The goal is a density of 2.735 g/cm³ for Si3GeO8 (P3), give or take 0.020 g/cm³. The question is what pressure gets there. We use r2SCAN calculations in VASP 6.6.1 to find out. Runs were possible at a fixed set of settings only. These were 0, 1.5, 3 and 6 GPa.

A first calculation at 3 GPa gives 2.618 g/cm³. It is known that pressure raises the density. With the value too low, the search turns to 6 GPa. The result there is 2.749 g/cm³. That is within the tolerance, and the search ends.